Searching crystals of space group Imm2 for a specified Young's modulus

Which of 10 crystals of space group Imm2 has a Young's modulus of 87.9 GPa, within 6.0 GPa, is determined by calculating the Young's modulus of one candidate at a time with PET-OMat-S in UPET. The candidates and their mean nearest-neighbour distance, known from earlier calculations, are as follows.

```
candidate   mean nearest-neighbour distance (Å)
Ta5CrC3N3                                  2.05
LaSmCu2Rh2                                 2.72
Al3In2AsP4                                 2.43
Ga2InSbAs2                                 2.56
AlGa4SbAs4                                 2.52
Mn3FeNiPd3                                 2.62
MnPtTe2                                    2.80
Hg5Te3Se2                                  2.76
Sc2Al2GaN5                                 1.96
GeSnPb                                     2.76
```

The selection relies on a trend seen in earlier results for crystals of space group Imm2: a larger mean nearest-neighbour distance mostly accompanies a lower Young's modulus.

1. Al3In2AsP4 is calculated first. Its Young's modulus is 97.8 GPa.
2. As the result lies above the target, AlGa4SbAs4 is chosen next for its larger mean nearest-neighbour distance of 2.52 Å. It yields 89.4 GPa.

The value is within the tolerance of the target, so this is the crystal that was looked for, and two runs were needed.